Target: a density of 5.180 g/cm³, within 0.070 g/cm³. Candidates: 9 crystals of space group Pmm2 that contain phosphorus. Method: PBEsol in VASP, one candidate at a time.

Each candidate's mean atomic mass is already known. It is listed below.

```
candidate,mean atomic mass (u)
In4BiSb2P,117.84
In3BAs2P2,70.88
MgInP2C2,37.52
AlInBiP,95.44
ZnIn2SnP4,67.20
Al2InBSbP3,49.28
AlGaInP3,50.74
Al2InAuP4,61.21
Al2InBP4,37.94
```

In earlier results for crystals of space group Pmm2 that contain phosphorus, the mean atomic mass and the density mostly rise together. A higher mean atomic mass points to a higher density. This guides the search.

We start with MgInP2C2. It gives 3.758 g/cm³. This is too low. So a crystal with a higher mean atomic mass is next: In3BAs2P2, with 70.88 u. It gives 5.222 g/cm³. This is the crystal the search looked for.